### Searching over pressure for a target mean nearest-neighbour distance in HfRh3 (Cu3Au type)

The aim here is to find the pressure that gives HfRh3 (Cu3Au type) a mean nearest-neighbour distance of 2.7464 Å, within 0.0030 Å. I ran the calculations with rSCAN in VASP. Runs can be done at 0, 5, 10, 15 and 20 GPa and at no other setting.

At 0 GPa, the first run gave 2.7647 Å.
The value so far is too high. Since pressure usually brings the atoms closer together, I moved to 5 GPa, which gave 2.7465 Å.
Since this lies within the tolerance, no further runs were needed. The search took two runs in total.